How the biaxial strain in the (100) plane controls the density of ZnH2SO5 (P-1)

Here the task is to find which biaxial strain in the (100) plane gives ZnH2SO5 (P-1) a density of 3.46 g/cm³, within 0.01 g/cm³, and PBEsol calculations in VASP 6.6.1 do the work. Keep in mind, though, that runs are possible at -3.6, -2.4, -1.2 and 0 % and nowhere in between.

Beginning at 0 %, the result is 3.41 g/cm³.

The value so far is too low, and since stretching a crystal usually lowers its density, the next setting to try is −1.2 %, which gives 3.46 g/cm³.

That result is within the tolerance, and the search ends.